We sought the pressure at which the mean nearest-neighbour distance of Nb (bcc) reached 2.854 Å to within 0.005 Å, using GFN1-xTB calculations in tblite. Only the settings 0, 4, 8 and 16 GPa were accessible to the calculations.

Starting at 0 GPa, we obtained 2.916 Å. So far the value had been too high. As pressure usually brings the atoms closer together, the search continued at 4 GPa, where the result was 2.881 Å.

A linear estimate from the last two runs put the target near 7.1 GPa, so we ran at 8 GPa, the closest setting available. It gave 2.854 Å. That result lay close enough to the target of 2.854 Å, so no further runs were made.

All runs are collected in the following table in the order they were carried out.

| pressure (GPa) | mean nearest-neighbour distance (Å) |
|---|---|
| 0 | 2.916 |
| 4 | 2.881 |
| 8 | 2.854 |